There are 11 crystals that contain fluorine to choose from. We want one with an electronic permittivity of 2.18, give or take 0.01. We calculate one candidate at a time with PBE in Quantum ESPRESSO 7.5. For each candidate, the band gap is already known from earlier calculations. The table shows these values.

| candidate | structure | band gap (eV) |
|---|---|---|
| CsTlBrF | P4mm | 2.784 |
| RbAlF4 | P4/mbm | 6.879 |
| CsCaF3 | cubic perovskite | 6.930 |
| RbKCa2F6 | Fm-3m | 6.279 |
| KNaZn2F6 | Fm-3m | 3.647 |
| Cs2SiF6 | Fm-3m | 6.879 |
| K2MgZnF6 | Fm-3m | 5.544 |
| MgZnF4 | Cmmm | 4.850 |
| CsRbClF | P4mm | 4.816 |
| K4IF3 | Pm-3m | 4.477 |
| CaMg3F8 | Immm | 6.646 |

The choice was guided by earlier results for crystals that contain fluorine. In that group, those with a larger band gap mostly have a lower electronic permittivity.

1. The first candidate is CaMg3F8. Its electronic permittivity comes out as 2.04.
2. That value is too low. We move to a smaller band gap and take RbKCa2F6, whose band gap is 6.279 eV. The result is 2.07.
3. The last two results give a linear estimate of about 4.933 eV for the band gap. Among those left, MgZnF4 is nearest, at 4.850 eV. It gives 2.24.
4. We draw a straight line through the last two results. It meets the target at a band gap of about 5.354 eV. The nearest remaining crystal is K2MgZnF6 (5.544 eV). Its result is 2.18.

This result is within the tolerance, so the search is over. This is the crystal we wanted.